Which of 10 films with (100) faces that contain sulfur reaches a minimum direct gap of 1.5 eV, within 0.1 eV, is settled by calculation. With r2SCAN in VASP 6.6.1, the candidates are treated one at a time. The table below lists the mean nearest-neighbour distance of each candidate, as known from earlier calculations.

| candidate | crystal structure | film | mean nearest-neighbour distance (Å) |
|---|---|---|---|
| ZnCd2SeS2(100) | I-4m2 | 4.1 Å | 2.3844 |
| Zn2CdSeS2(100) | I-4m2 | 4.0 Å | 2.3173 |
| Cd3SeS2(100) | Imm2 | 8.4 Å | 2.5123 |
| BaTeS2(100) | P-42_1m | 14.4 Å | 2.6279 |
| SnPbTeS(100) | Pmmn | 8.7 Å | 2.7378 |
| SrAgSF(100) | P4/nmm | 6.1 Å | 2.4462 |
| LaCuSO(100) | P4/nmm | 5.9 Å | 2.2582 |
| Zn2CdS3(100) | Cmc2_1 | 17.8 Å | 2.3395 |
| Cd3Se2S(100) | Imm2 | 6.5 Å | 2.5397 |
| ZrS2(100) | Pca2_1 | 9.6 Å | 2.4675 |

Among films with (100) faces that contain sulfur, a larger mean nearest-neighbour distance has mostly gone together with a smaller minimum direct gap in earlier results, and the search makes use of this.

We begin with Zn2CdSeS2(100) and obtain 2.7 eV.

This is too high, so the next candidate should have a larger mean nearest-neighbour distance: Cd3Se2S(100), with a mean nearest-neighbour distance of 2.5397 Å. It gives 2.0 eV.

The two latest results, taken on a straight line, point to a mean nearest-neighbour distance of roughly 2.6986 Å. We choose SnPbTeS(100), whose mean nearest-neighbour distance of 2.7378 Å is the nearest remaining, and obtain 0.7 eV.

A straight line through the last two results puts the target at a mean nearest-neighbour distance of about 2.6159 Å. Of the remaining candidates, BaTeS2(100) comes nearest, at 2.6279 Å, and it gives 1.5 eV.

This crystal is therefore the one we were looking for.